For Al2CuAg (R3m), which biaxial strain in the (11-20) plane brings the mean nearest-neighbour distance to 2.6379 Å, within 0.0040 Å? We calculate it with PBE, using VASP 6.6.1. Only -2, -1, 0, +1 and +2 % are possible settings for a run here.

The first run, at 0 %, gives 2.6606 Å. So far the result is too high. The physics helps here: stretching a crystal usually moves its atoms apart. Following that, we run −2 % and obtain 2.6138 Å. A linear estimate through the last two runs points to about −1.0 %. We run the nearest setting, −1 %, and obtain 2.6370 Å. That is inside the tolerance. No further runs are needed.